We calculate the Fermi velocity of 12 crystals that contain silver one by one with optB88-vdW in SIESTA 5.4.2 until one reaches 10.423 ×10⁵ m/s within 0.300 ×10⁵ m/s. Before these calculations, the crystal structures are relaxed with PBEsol. The table below lists the known mean atomic mass of every candidate.

| candidate | structure | mean atomic mass (u) |
|---|---|---|
| LiGaAgPt | F-43m | 94.9 |
| Ag2PdSn | F-43m | 110.2 |
| GaCdAgPt | F-43m | 121.3 |
| Ag2PtSn | F-43m | 132.4 |
| TiCo2Ag | Pmm2 | 68.4 |
| NiAg2Sn | F-43m | 98.3 |
| ScGaAgPt | F-43m | 104.4 |
| Ag2AuSn | F-43m | 132.9 |
| GaInAgPt | F-43m | 121.9 |
| Co2AgIr | Pmm2 | 104.5 |
| CoAg2Sn | F-43m | 98.3 |
| Ni2AgSn | Heusler | 86.0 |

Earlier results for crystals that contain silver show that those with a higher mean atomic mass mostly have a higher Fermi velocity. This guides the choice of candidates. Our first calculation, for TiCo2Ag, gives a Fermi velocity of 2.348 ×10⁵ m/s. The result is too low. A higher mean atomic mass points to GaCdAgPt, with 121.3 u, and the calculation gives 9.899 ×10⁵ m/s. The last two results, joined by a straight line, point to a mean atomic mass of about 125.0 u. Among the candidates left, GaInAgPt with 121.9 u is nearest, and its result is 9.104 ×10⁵ m/s. With GaInAgPt, the search moves away from the target instead of toward it, so the mean atomic mass is not the only factor. We continue with Ag2PtSn, whose mean atomic mass is higher at 132.4 u, because the last result is too low. This yields 9.334 ×10⁵ m/s. This is too low, so we turn to a crystal with a higher mean atomic mass: Ag2AuSn, with 132.9 u, which gives 10.438 ×10⁵ m/s. The value lies within the tolerance, so this is the crystal in question and no further candidates need checking.